## Matching a set minimum direct gap within crystals of space group P6_3/mmc

Among 13 crystals of space group P6_3/mmc, the search looks for a minimum direct gap of 6.2 eV, within 0.2 eV. Each candidate receives its own calculation with HSEsol in VASP. The geometries rest on a prior relaxation with PBE, a different method from the one used for the values.

The following table lists the mean atomic mass of each candidate, which is already known.

```
candidate,mean atomic mass (u)
C,12.0
ScN,29.5
AgBiO2,87.2
BaZrS3,64.9
SiO2,20.0
InCuO2,52.6
LaAlO3,42.8
BaHfS3,82.4
NaBiO2,66.0
CaGa2P2,48.3
ScInO3,41.6
GaCuO2,41.3
GaInO3,46.5
```

Earlier results for crystals of space group P6_3/mmc show that those with a higher mean atomic mass mostly have a smaller minimum direct gap. This guides the choice of candidates.

1. GaCuO2 comes first and gives 3.5 eV.
2. Since the value lies below the target, the search picks C, whose mean atomic mass of 12.0 u is lower. It gives 6.3 eV.

This matches the target of 6.2 eV, and the search ends after two runs.